# Finding the pressure that gives Rh (hcp) a wanted Fermi velocity

The task: find the pressure at which Rh (hcp) has a Fermi velocity of 3.935 ×10⁵ m/s, to within 0.006 ×10⁵ m/s. Each run is an rSCAN calculation in GPAW 26.7.0. Only the settings 0, 1.5, 3, 4.5 and 6 GPa are available for runs.

A first run at 0 GPa gives 3.835 ×10⁵ m/s. The first result, taken at an end of the range, was too low. That leaves settings on one side only, so we go on with 1.5 GPa, which yields 3.867 ×10⁵ m/s. A linear estimate from the last two runs points to about 4.7 GPa, so we run at 4.5 GPa, the closest setting, and get 3.931 ×10⁵ m/s. This meets the target within the tolerance, and the search ends.